This search goes through 15 crystals of space group R-3m looking for a density of 12.03 g/cm³ (tolerance 0.30 g/cm³). Each candidate is calculated on its own, using LDA in VASP 6.6.1.

The candidates with their known mean atomic mass:

| candidate | mean atomic mass (u) |
|---|---|
| Ge | 73 |
| Y | 89 |
| CaIrN2 | 65 |
| ScSi | 37 |
| LiPb | 107 |
| ScHO2 | 19 |
| NiO2 | 30 |
| Mg2NCl | 25 |
| SrC2 | 37 |
| MnS | 43 |
| PtTe | 161 |
| SnO2 | 50 |
| NaReS2 | 68 |
| Ti2HC | 27 |
| Sr2SeS | 72 |

Earlier work on crystals of space group R-3m suggests a rule of thumb: where the mean atomic mass is higher, the density is mostly higher too. We follow it here.

First candidate: NaReS2, with a density of 6.89 g/cm³. Too low, so we chose PtTe, with a higher mean atomic mass of 161 u. It gives 12.16 g/cm³. So this crystal is the one the search was after. Done after two runs.